Which of 9 films with (110) faces that contain indium has a surface energy of 1.54 J/m², within 0.05 J/m²? We answer this by calculating the surface energy of one candidate after another with r2SCAN in VASP.

Earlier calculations provide the mean nearest-neighbour distance of each candidate, listed as follows.

\begin{tabular}{lrrr}
\hline
candidate & crystal structure & film & mean nearest-neighbour distance (Å) \\
\hline
Ga2InP3(110) & Cmc2\_1 & 7.7 Å & 2.36 \\
LiInO2(110) & I4\_1/amd & 9.2 Å & 2.00 \\
In2Au(110) & antifluorite & 6.9 Å & 2.83 \\
AgInTe2(110) & I-42d & 4.5 Å & 2.72 \\
Sc4InN5(110) & I4/mmm & 4.5 Å & 2.15 \\
CuInS2(110) & I-42d & 7.8 Å & 2.30 \\
InCuTe2(110) & I-42d & 8.9 Å & 2.60 \\
In4Au(110) & Ccce & 5.6 Å & 2.79 \\
LiIn(110) & CsCl type & 14.2 Å & 2.97 \\
\hline
\end{tabular}

Earlier results for films with (110) faces that contain indium link a larger mean nearest-neighbour distance to a lower surface energy in most cases, and the candidates are chosen accordingly.

We start with AgInTe2(110), which gives 0.26 J/m². To raise the result, we select LiInO2(110), with a smaller mean nearest-neighbour distance of 2.00 Å. Its value is 1.63 J/m². Drawing a straight line through the last two points gives a mean nearest-neighbour distance of about 2.05 Å for the target. Sc4InN5(110), with 2.15 Å, is the nearest of those left and gives 1.22 J/m². The results indicate that the wanted crystal should have a mean nearest-neighbour distance between 2.00 Å and 2.15 Å, in line with the rule used to select candidates. None of the candidates not yet computed lies in this range. The closest value obtained was 1.63 J/m², for LiInO2(110), with 1.54 J/m² as the target. The search comprised three runs in total.